The aim is a volume per atom of 19.9 Å³ (tolerance 0.1 Å³) for CuSbS2 (R3m), to be reached by adjusting the pressure. All runs are carried out with VASP at the PBEsol level. Runs are limited to the following settings: 0, 2, 4 and 8 GPa.

A first calculation is made at 0 GPa, with the result 21.2 Å³. So far the value is too high. It is known that pressure lowers the volume per atom, and the search is therefore moved to 2 GPa, where 20.5 Å³ results. The last two runs, joined by a straight line, put the target at roughly 3.7 GPa. The run is made at 4 GPa, the nearest available setting, and gives 19.9 Å³. The result agrees with the target, 19.9 Å³, to within the tolerance. The search is therefore stopped.